Task: find which of 11 crystals of four elements has a formation energy of -1.8999 eV/atom, within 0.0700 eV/atom. Formation energy calculated one candidate at a time with PBE in the unnamed plane-wave code. Known values of mean nearest-neighbour distance from previous calculations, per candidate:

| candidate | structure | mean nearest-neighbour distance (Å) |
|---|---|---|
| CaZr2SnSe6 | P4/mmm | 2.8249 |
| ZnCoPdPt | Pmm2 | 2.6476 |
| RbPH2O4 | Fdd2 | 1.4632 |
| TaAlGe2O6 | P4/mmm | 2.0307 |
| PdIr3Si2Ge2 | Pm | 2.4480 |
| Sb4Te4SeS | Pm | 2.8276 |
| Al2Ga2AsN3 | Cm | 2.0133 |
| SrRu2PbO6 | Pmma | 2.1097 |
| Co3NiAu2Sn2 | Fmmm | 2.7030 |
| YScAl2O6 | P4/mmm | 1.9841 |
| TiNb2Mn3P6 | P-31m | 2.3902 |

For crystals of four elements, earlier results give a trend: where the mean nearest-neighbour distance is larger, the formation energy is mostly higher. The choice of candidates follows this.

First candidate: TiNb2Mn3P6. Formation energy: -0.7789 eV/atom.

Above target. The next candidate, YScAl2O6, has a smaller mean nearest-neighbour distance of 1.9841 Å and returns -2.9930 eV/atom.

From the last two results, linearly, target at mean nearest-neighbour distance ≈ 2.1846 Å. SrRu2PbO6 comes closest with 2.1097 Å and gives -1.3569 eV/atom.

A line through the last two points gives mean nearest-neighbour distance near 2.0680 Å. TaAlGe2O6, at 2.0307 Å, is nearest. Result -1.9444 eV/atom.

This crystal fits. No further candidates checked.